Tuning the mean nearest-neighbour distance of AlAs (wurtzite) by thickness of a film with (10-10) faces

For AlAs (wurtzite), the thickness of a film with (10-10) faces is sought at which the mean nearest-neighbour distance equals 2.4286 Å to within 0.0010 Å. The calculations employ PBE and were run in GPAW 26.7.0. Only the settings 3.5, 7, 10.5 and 14 Å are open to calculation in the present work.

The initial run was made at 10.5 Å and produced 2.4441 Å. To determine the direction of change, given that the value is too high, a second run was made at 7 Å. It produced 2.4288 Å. This lies within the tolerance of the target, and the search is concluded after two runs.